### A crystal with a chosen density among crystals that contain cobalt

Target: a density of 10.923 g/cm³, within 0.400 g/cm³. The candidates are 11 crystals that contain cobalt. Their density is calculated one by one with PBEsol in VASP.

Known values of the mean atomic mass for the candidates are these.

```
candidate,mean atomic mass (u)
AlCoCuRh (F-43m),63.1
InCoAu (P6_3/mmc),123.6
Al4CoCu (I422),38.4
FeCoPdPt (Pmmm),104.1
Lu2Ga8Co (P4/mmm),87.9
Mg2Co (P6_222),35.8
Li6CoSn2 (P-62m),37.6
Co2CuPtO4 (P2/c),55.1
CoPd (P-3m1),82.7
Al5CoIr (Cm),55.2
MnFe2Co3P3 (Amm2),48.5
```

Among crystals that contain cobalt, a higher mean atomic mass mostly goes with a higher density. Earlier results show this. The choice of candidate follows from it.

1. The search starts with AlCoCuRh. The result is 8.675 g/cm³.
2. That is too low. The next candidate has a higher mean atomic mass. It is CoPd, with a mean atomic mass of 82.7 u. It gives 10.819 g/cm³.

This is the crystal sought. The search is complete.